Task for Zn4SeS3 (P-43m): tune the pressure until the density hits 4.598 g/cm³, within 0.030 g/cm³. All runs use Stillinger-Weber in LAMMPS 22 Jul 2025. The setup allows runs at 0, 5, 10 and 15 GPa and at no other settings.

At 0 GPa the calculation returns 4.356 g/cm³.
The value so far is too low. Since pressure raises the density, the next run moves to 10 GPa, which gives 4.808 g/cm³.
From the last two runs a straight line gives roughly 5.4 GPa. We take 5 GPa as the nearest setting. Result: 4.613 g/cm³.
That lies close enough to 4.598 g/cm³, and the search ends after three runs.